Finding the biaxial strain in the (0001) plane that gives Ga4TeSeS2 (P3m1) a chosen maximum zone-centre phonon frequency without LO shift

This section finds the biaxial strain in the (0001) plane at which Ga4TeSeS2 (P3m1) has a maximum zone-centre phonon frequency without LO shift of 334.81 cm⁻¹, within 1.00 cm⁻¹. The runs use PBE+D3(BJ) in VASP 6.6.1. The calculations cover only the settings -3, -2, -1 and 0 %.

The first setting is 0 %. It gives 320.66 cm⁻¹.

The opening run used the extreme setting at one end. Its result was too low. So the search moves inward to -1 %. This gives 327.95 cm⁻¹.

A linear estimate from the last two runs puts the target near -1.9 %. The closest available setting is -2 %, which gives 334.63 cm⁻¹.

With this, the target is reached. Three runs were needed in total.